**Search among crystals of space group P2/m for a target mean nearest-neighbour distance**

Task: find which of 9 crystals of space group P2/m has a mean nearest-neighbour distance of 2.6557 Å, within 0.0050 Å. The mean nearest-neighbour distance is calculated for one candidate at a time with PBE+D3(BJ) in VASP.

Candidates and their known mean atomic masses:

\begin{tabular}{lr}
\hline
candidate & mean atomic mass (u) \\
\hline
ZrPtTe2Se2 & 117 \\
LaVSe4 & 84 \\
SnSeS & 77 \\
TaSnTe4 & 135 \\
HfTaSe4 & 113 \\
ZrHfTi2Se8 & 83 \\
Zr2TiMoSe8 & 80 \\
NbAlAs2Cl2 & 57 \\
ZrTaNbPtS8 & 68 \\
\hline
\end{tabular}

In earlier results for crystals of space group P2/m, mean atomic masses and mean nearest-neighbour distances mostly moved in the same direction: a higher mean atomic mass, a larger mean nearest-neighbour distance. This trend guides the selection here.

The search begins with HfTaSe4, for which the result is 2.6131 Å.

Since the result is below target, ZrPtTe2Se2 is chosen for its higher mean atomic mass of 117 u. It gives 2.6581 Å.

This is the crystal that was looked for, and the search ends.